The search described below seeks the biaxial strain in the (0001) plane at which SnC (wurtzite) has a minimum direct gap of 0.976 eV, within 0.005 eV, with every run done with PBEsol in ABINIT. Runs are available at -0.75, 0, +0.75 and +1.5 % and at no other settings, which means the setting in question can only be one of these.

At +0.75 %, the first value obtained is 0.939 eV. The result falls short of the target, and a second point is needed to tell which way to move. At 0 %, the value is 0.973 eV. This lies within the tolerance, so the search ends here after two runs.